Out of 15 crystals of three elements, we want the one with a Debye temperature of 168.63 K, give or take 10.00 K. Each candidate gets its own PBE+D4 run in CP2K 2026.2. Earlier calculations gave the mean nearest-neighbour distance for every candidate. The table lists them.

\begin{tabular}{lrr}
\hline
candidate & structure & mean nearest-neighbour distance (Å) \\
\hline
In3AsP2 & Imm2 & 2.5725 \\
ZnHgS2 & P-4m2 & 2.4023 \\
Al3AsP2 & I-4m2 & 2.3833 \\
BaLiCl3 & cubic perovskite & 2.6275 \\
Al2AsP & R3m & 2.3863 \\
Cs3RbH4 & Pm-3m & 3.1230 \\
Al4BiSb3 & P-4m2 & 2.6847 \\
Cd4SeS3 & P-43m & 2.5690 \\
Al2PN & Pmc2\_1 & 2.0221 \\
Zn2SeS & P-4m2 & 2.3744 \\
In3SbP2 & P3m1 & 2.6018 \\
Al2SbP & P-4m2 & 2.4674 \\
Cd4Se3S & P-43m & 2.6019 \\
Cd2SeS & P-4m2 & 2.5858 \\
In2PN & Pmc2\_1 & 2.2859 \\
\hline
\end{tabular}

Here is a useful trend. Among crystals of three elements, when the mean nearest-neighbour distance is larger, the Debye temperature is mostly lower. Earlier results show this. We follow it.

Start with In2PN. It comes out at 309.49 K.

Too high. So next we want a larger mean nearest-neighbour distance. That's Cd4SeS3, at 2.5690 Å. It gives 196.17 K.

Draw a straight line through the last two results. Target at a mean nearest-neighbour distance of about 2.6378 Å. So we take BaLiCl3, whose mean nearest-neighbour distance is 2.6275 Å. That gives 288.24 K.

The result for BaLiCl3 moved away from the target. That goes against the rule of thumb. So the mean nearest-neighbour distance isn't all that counts. We keep going. As the result lay above the target, Al4BiSb3 was taken next for its larger mean nearest-neighbour distance of 2.6847 Å, and it gave 264.57 K.

The value is too high, so we move to a larger mean nearest-neighbour distance. We take Cs3RbH4 (3.1230 Å) and get 165.61 K.

So this is the crystal we were looking for.